Using rev-vdW-DF2 in VASP, the effective electron mass was calculated for one candidate at a time, to find which of 15 crystals of four elements reaches 0.90 mₑ, within 0.04 mₑ. Structures were relaxed with PBE first, and the properties were then calculated on those fixed structures with a different method. Below, each candidate is listed with its band gap as found in earlier calculations.

| candidate | structure | band gap (eV) |
|---|---|---|
| Y2Sc3GaN6 | Cm | 0.452 |
| YScGa4N6 | Cm | 2.520 |
| Ba3Nb2ZnO9 | P-3m1 | 2.853 |
| BaZrAl2O6 | R32 | 3.047 |
| MgZnPbS3 | Imm2 | 0.657 |
| YAl2In2N5 | Cm | 1.152 |
| BaSrZr2O6 | Amm2 | 3.226 |
| ScGa3In2N6 | Cm | 0.964 |
| CsLiAu2S2 | C2/m | 1.987 |
| TiSnPb2O6 | P4mm | 2.062 |
| ZrAl2PbO6 | R32 | 2.252 |
| CaSn2PbO6 | P4/mmm | 1.190 |
| LaYAl2O6 | R32 | 4.513 |
| NbAlPb2O6 | I4mm | 2.578 |
| CaMgCdS3 | P-62m | 1.524 |

Among crystals of four elements, a larger band gap has mostly gone with a larger effective electron mass in earlier results, and the search uses this.

Starting with CaSn2PbO6, the calculated effective electron mass is 0.22 mₑ. Since the value is too low, the next candidate should have a larger band gap. That is Ba3Nb2ZnO9, at 2.853 eV, and it yields 0.91 mₑ. That settles it: Ba3Nb2ZnO9 gives 0.91 mₑ, close enough to 0.90 mₑ, after two runs.